Among 11 crystals that contain oxygen, a crystal with a shear modulus of 12.1 GPa, within 3.0 GPa, is sought. Candidates are calculated one after another with MACE-MPA-0, using MACE. The formation energy of each candidate is known from earlier calculations and is listed below.

```
candidate    structure  formation energy (eV/atom)
Zn2CuO3             Cm                       -1.20
MgSi2O4           Imma                       -2.37
YScAl2O6        P2_1/c                       -3.23
LiMgOs2O6          R32                       -1.53
LaTaSi2O8        I-4m2                       -3.02
CuAg2O3           C2/c                       -0.39
AlGaAg2O4        P-3m1                       -1.73
Ca2HfGeO6        Fm-3m                       -2.91
Zr2Hf2NbO10       R-3m                       -3.34
TaNbAl2O8         Immm                       -2.96
Hf2CO             R-3m                       -1.88
```

Among crystals that contain oxygen, earlier results indicate that a higher formation energy mostly goes with a lower shear modulus. The search uses this as a guide. The first candidate is Zn2CuO3, with a calculated shear modulus of 28.3 GPa. As the value is too high, a candidate with a higher formation energy is selected, namely CuAg2O3, with -0.39 eV/atom. Its result is 13.8 GPa. This crystal is therefore the one sought, and the search ends here.